## Finding the share of Si replaced by Sn that gives SiC (zinc blende) a target linear thermal expansion coefficient at 300 K

I look for the share of Si replaced by Sn at which the linear thermal expansion coefficient at 300 K of SiC (zinc blende) comes to 4.06 ×10⁻⁶/K, within 0.09 ×10⁻⁶/K, using PBEsol in VASP 6.6.1. Only the settings 0, 25, 50, 75 and 100 % can be calculated here.

The run at 0 % comes first and gives 2.34 ×10⁻⁶/K. The first run uses the setting at one end of the range and gives a value that is too low. Only settings on one side remain, so 25 % comes next. It gives 2.84 ×10⁻⁶/K. A straight line through the last two runs reaches the target at about 86 %. The nearest available setting is 75 %, which gives 3.70 ×10⁻⁶/K. A linear estimate gives about 96 %. The nearest setting to that is 100 %, where the result is 4.12 ×10⁻⁶/K. This is within the tolerance, so I stopped after four runs.